To find an ionisation energy of 5.1 eV, within 0.1 eV, among 10 films with (100) faces that contain carbon, we calculate the ionisation energy of single candidates in turn, with PBEsol in GPAW 26.7.0.

Earlier calculations have already provided the mean nearest-neighbour distance for all candidates. They are collected in the following table.

```
candidate       crystal structure    film  mean nearest-neighbour distance (Å)
Si2Ge3C(100)                 Imm2   3.6 Å                                2.108
Si3Ge2C(100)                I-4m2   3.6 Å                                2.087
SiC(100)                     Ama2   8.6 Å                                1.726
RbC2N3(100)                  Pbcm   8.6 Å                                1.486
Si5Ge3C2(100)                Imm2   3.5 Å                                2.019
Si2GeC(100)                Pmn2_1   6.7 Å                                1.981
Si2CN4(100)                  Aea2  11.0 Å                                1.486
CsCNO(100)                   Pnma   7.8 Å                                1.656
Si5Ge2C3(100)                  C2  15.3 Å                                2.014
Si2Ge2SnC(100)               Imm2   3.6 Å                                2.135
```

Among films with (100) faces that contain carbon, a larger mean nearest-neighbour distance has mostly gone together with a lower ionisation energy in earlier results, and this guides our choice.

The search opens with CsCNO(100). Its ionisation energy is 5.7 eV. Since we are above the target, we choose a crystal with a larger mean nearest-neighbour distance. Si2GeC(100), at 1.981 Å, gives 4.9 eV. The value lies below the target. Moving to a smaller mean nearest-neighbour distance, we calculate SiC(100), whose mean nearest-neighbour distance is 1.726 Å, and get 5.0 eV. That is close enough to the target of 5.1 eV, so this crystal is our answer.